The density of TiCd (P4/nmm) was to be brought to 6.91 g/cm³, within 0.01 g/cm³, by choice of the biaxial strain in the (001) plane. The runs used r2SCAN in the unnamed plane-wave code. No runs were possible between or beyond the listed settings, which were 0, +1, +2 and +3 %.

The search began at 0 %, which gave 7.11 g/cm³. The value so far was too high. Since stretching a crystal usually lowers its density, the next run used +1 %, which gave 7.03 g/cm³. The right way, but not far enough: a run at +2 %, further along, gave 6.96 g/cm³. The last two runs, joined by a straight line, met the target near +2.7 %. The next run used +3 %, as near as was available, and gave 6.92 g/cm³. The result fell within the tolerance, and no further runs were needed.